## Finding the biaxial strain in the (001) plane at which Mg2ZnO3 (C2/m) reaches a target volume per atom

The question for Mg2ZnO3 (C2/m) is this: at which biaxial strain in the (001) plane does its volume per atom come to 9.58 Å³, within 0.02 Å³? Calculations with SevenNet-0 in SevenNet will tell us. Here the choice is limited: a run can be performed at -3, -2, -1 and 0 %, and at no other setting.

Our first run is made at -3 % and returns 9.47 Å³. So far the result is too low. Physics tells us that stretching a crystal usually gives it more volume, and following that hint we move to -2 %, where the value comes out at 9.58 Å³. That falls within the tolerance, so no further runs are needed, and the search is complete after two runs.